To find out at which pressure the lattice parameter a of AuSn (NiAs type) equals 4.301 Å within 0.003 Å, a series of PBEsol runs was made in VASP. Runs exist for 0, 1, 2 and 4 GPa and for no other settings.

Starting at 0 GPa, we get 4.336 Å. The value so far is too high. Since pressure usually shortens the lattice parameters, the next setting to try is 1 GPa, which gives 4.319 Å. From the last two runs, a linear estimate gives roughly 2.1 GPa. The next run is at 2 GPa, the nearest available, and gives 4.302 Å. That is within the tolerance, so the search stops here.

All runs mentioned so far are collected below, in the order they were carried out.

| pressure (GPa) | a (Å) |
|---|---|
| 0 | 4.336 |
| 1 | 4.319 |
| 2 | 4.302 |